Finding a crystal with a set effective electron mass among crystals that contain tellurium

To find an effective electron mass of 0.046 mₑ, within 0.010 mₑ, among 11 crystals that contain tellurium, we calculate the effective electron mass of single candidates in turn, with PBE in GPAW. Before these calculations, the structures were relaxed with a different method, PBEsol.

For each candidate, the table lists the band gap from earlier calculations.

| candidate | band gap (eV) |
|---|---|
| Cd4HgTe5 (Imm2) | 0.434 |
| LiLaTe2O8 (I-4) | 2.203 |
| Zn4Be2Te2Se3S (Cm) | 1.060 |
| Zn4TeSeS2 (Pmm2) | 1.224 |
| MgZnCd2Te4 (P3m1) | 1.065 |
| Al3GaAg4Te4Se4 (C2) | 0.834 |
| BaTe (rock salt) | 1.485 |
| Zn4Be2Te3Se3 (Cm) | 1.459 |
| Mg3TeS2 (P31m) | 2.321 |
| Mg5HgTe3Se2S (Cm) | 1.437 |
| Zn4Be2TeSe3S2 (Cm) | 1.474 |

Among crystals that contain tellurium, a larger band gap has mostly gone together with a larger effective electron mass in earlier results, and this guides our choice.

1. We begin with Zn4TeSeS2, for which the calculation gives 0.128 mₑ.
2. Too high, then, and so the next candidate should have a smaller band gap. We take Al3GaAg4Te4Se4 (0.834 eV) and find 0.103 mₑ.
3. The result is above the target. We therefore try Cd4HgTe5, with a smaller band gap of 0.434 eV, and obtain 0.040 mₑ.

This is the crystal we were looking for, and the search ends here after three runs.